The question here is at which biaxial strain in the (001) plane the minimum direct gap of Zr2BrN2Cl (Pmm2) reaches 3.167 eV, within 0.020 eV, and we answer it with HSE06@PBE calculations in GPAW. All crystal structures had been relaxed with PBE+D3(BJ) before these calculations were run. Keep in mind, though, that runs are possible at -0.8, 0, +0.8 and +1.6 % and nowhere in between.

Our opening run at +0.8 % yields 3.041 eV.

That's below the target. Since one run can't tell us the direction, we add a run at 0 %, which gives 3.124 eV.

We're heading in the right direction, just not far enough yet. Going on to -0.8 % gives 3.208 eV.

Here the search ends without a setting that works. The target of 3.167 eV lies between the results for -0.8 % and 0 %, which are neighbours among the available settings, but neither result is within the tolerance. The closer of the two is -0.8 %, with 3.208 eV, and a straight line between the two results would reach the target at about -0.41 %.